To find which of 12 crystals that contain titanium reaches a formation energy of -2.309 eV/atom within 0.100 eV/atom, calculations with vdW-DF-C09 in SIESTA are made candidate by candidate.

Values of the mean nearest-neighbour distance for all candidates are available from earlier calculations and appear below.

```
candidate,structure,mean nearest-neighbour distance (Å)
SrCaTiSnO6,Pmmm,2.12
ZrTiGe2,Pmn2_1,2.64
Ba2ZrTiO6,P4mm,2.14
TiN,rock salt,2.11
TiWO4,Cmmm,1.97
ZrHfTiN3,Imm2,2.19
TiCo2Sn,Heusler,2.61
Ba2HfTiO6,Fm-3m,2.17
TiWTe2Se2,P-6m2,2.66
TiNbGe2,Cmmm,2.61
Ti5AlSiC3,R3m,2.23
Ti3NiSi8,Pm-3m,2.35
```

The choice is guided by earlier results for crystals that contain titanium: in these, a larger mean nearest-neighbour distance mostly comes with a higher formation energy.

Calculated first, TiWTe2Se2 gives -0.521 eV/atom.

That is too high, so a crystal with a smaller mean nearest-neighbour distance comes next: Ti3NiSi8, whose mean nearest-neighbour distance is 2.35 Å. It gives -0.144 eV/atom.

The result for Ti3NiSi8 went the wrong way, which shows that the mean nearest-neighbour distance is not the only thing that counts. The search continues from here. Since the result is too high, the next candidate has a smaller mean nearest-neighbour distance. This is TiN, at 2.11 Å, and it gives -2.273 eV/atom.

The crystal thus meets the target within the tolerance, and the search ended.